The aim was to identify, among 12 crystals of space group R-3 that contain oxygen, a crystal whose elastic constant C33 is 108.7 GPa to within 5.0 GPa, with each candidate calculated in turn by MACE-MPA-0 in MACE.

For each candidate, the table below gives the formation energy obtained in earlier calculations.

```
candidate    formation energy (eV/atom)
Ba2LaRuO6                       −2.5212
HfZnO3                          −2.7566
La2AlGaO6                       −3.1493
MgHfO3                          −3.3334
La2AlRuO6                       −2.8297
Ca2LaRuO6                       −2.5231
GaCuC2O6                        −1.3887
Sr2LaRuO6                       −2.5176
La4ZrSi2O12                     −3.3157
Na2TaNbO6                       −2.6943
Na2NbOsO6                       −1.9775
Li16Nb2P8O                      −0.8296
```

In earlier results for crystals of space group R-3 that contain oxygen, crystals with a higher formation energy mostly had a lower elastic constant C33, which guides the selection here.

Calculated first, Na2NbOsO6 has an elastic constant C33 of 189.4 GPa. As the result is too high, Li16Nb2P8O was taken next because of its higher formation energy, −0.8296 eV/atom, and it gives 90.6 GPa. Being too low, this led us to a candidate with a lower formation energy, namely GaCuC2O6 (−1.3887 eV/atom), for which the calculation gives 111.3 GPa. With 111.3 GPa, GaCuC2O6 meets the target of 108.7 GPa, after three runs.